Which of 8 films with (100) faces has an ionisation energy of 7.645 eV, within 0.060 eV? This is found by calculations with HSE06@PBE in GPAW, one candidate at a time. The crystal structures were relaxed beforehand with PBE. This is a different method. Values of band gap from earlier calculations are available for all candidates. They are shown here.

| candidate | crystal structure | film | band gap (eV) |
|---|---|---|---|
| TaSi2BiO8(100) | I-4m2 | 3.4 Å | 3.4 |
| Ga2InN3(100) | Cmc2_1 | 15.0 Å | 2.1 |
| KClO3(100) | Pnma | 13.8 Å | 6.9 |
| ZnSiO3(100) | C2/m | 11.8 Å | 3.1 |
| MgZn2SeS2(100) | I-4m2 | 8.0 Å | 3.3 |
| ZnCd2Se3(100) | I-4m2 | 4.3 Å | 2.8 |
| Al5As2P3(100) | Imm2 | 7.9 Å | 2.1 |
| Ga2AsP(100) | – | 8 Å, As at the surface | 2.2 |

Earlier results for films with (100) faces show that those with a larger band gap mostly have a higher ionisation energy. This is used to guide the choice.

1. The search begins with MgZn2SeS2(100). It gives 6.734 eV.
2. This is too low. So a crystal with a larger band gap is taken next: KClO3(100), with 6.9 eV. It gives 7.633 eV.

This is the crystal that was looked for, and the search ends.